## Which of the crystals of space group Pna2_1 has the desired lattice parameter a

The target is a lattice parameter a of 5.31 Å, with a tolerance of 0.03 Å, and the candidates are 8 crystals of space group Pna2_1. Their lattice parameter a is calculated one by one with CHGNet 0.3.0 in the chgnet package. Each candidate's mean atomic mass is known from the outset and is listed below.

| candidate | mean atomic mass (u) |
|---|---|
| ZnGeN2 | 41.51 |
| LiInSe2 | 69.93 |
| Ga2O3 | 37.49 |
| ZnSnN2 | 53.03 |
| ZnSiN2 | 30.37 |
| MgSiN2 | 20.10 |
| Sc2O3 | 27.58 |
| Al2O3 | 20.39 |

The choice was guided by a trend seen in earlier results for crystals of space group Pna2_1, namely that a higher mean atomic mass mostly comes with a larger lattice parameter a.

Starting with Al2O3, the calculated lattice parameter a is 4.89 Å. As this is below the target, the next candidate is ZnSiN2, whose mean atomic mass of 30.37 u is higher. Its calculation yields 5.30 Å. The result agrees with the target of 5.31 Å within the tolerance, and the search among the crystals ends here.